# Tuning the volume per atom of SiGe7 (P3m1) by biaxial strain in the (0001) plane

At what biaxial strain in the (0001) plane is the volume per atom of SiGe7 (P3m1) equal to 23.671 Å³, within 0.050 Å³? PET-MAD-S 1.6 calculations in UPET 0.3.1 give the answer. The available settings are 0, +1, +2 and +3 %, and no others can be run.

Starting at 0 % gives 22.560 Å³.

The value so far is too low. Since stretching a crystal usually gives it more volume, the next setting is +2 %. It gives 23.277 Å³.

By a straight line through the last two points, the target lies at about +3.1 %. +3 % is the nearest setting and gives 23.646 Å³.

Close enough to the target. Search finished after three runs.

The table below lists all runs in the order they were made.

| strain (%) | volume per atom (Å³) |
|---|---|
| 0 | 22.560 |
| 2 | 23.277 |
| 3 | 23.646 |